Exercise: at which pressure does the minimum direct gap of La2SO2 (P-3m1) reach 3.37 eV, within 0.01 eV? Calculations with PBEsol in Quantum ESPRESSO 7.5 answer this. The search is restricted to 0, 2, 4, 6 and 8 GPa, since no other settings can be run.

Start at 0 GPa: the result is 3.19 eV. The first run, at an end of the range, falls short, so the remaining candidates all lie on one side of it. The next, 2 GPa, yields 3.24 eV. The last two runs, joined by a straight line, meet the target at about 7.2 GPa. At 8 GPa, the nearest setting, the result is 3.37 eV. This lies within the tolerance, so the search ends after three runs.